Our target is a density of 6.34 g/cm³ for SiSn3C2 (P3m1), with a tolerance of 0.03 g/cm³. The quantity to vary is the biaxial strain in the (0001) plane. Calculations are done with r2SCAN+rVV10 in VASP. Only the settings -2.4, -1.2, 0, +1.2 and +2.4 % are available for the calculations.

The first run is at +2.4 %. It gives 5.75 g/cm³. We have a value that is too low. It is known that stretching a crystal usually lowers its density. That points the search toward +1.2 %. With +1.2 % we obtain 5.88 g/cm³.

The linear estimate is -3.0 %. Of the available settings, -2.4 % is nearest. It yields 6.33 g/cm³. The tolerance is met. The search took three runs.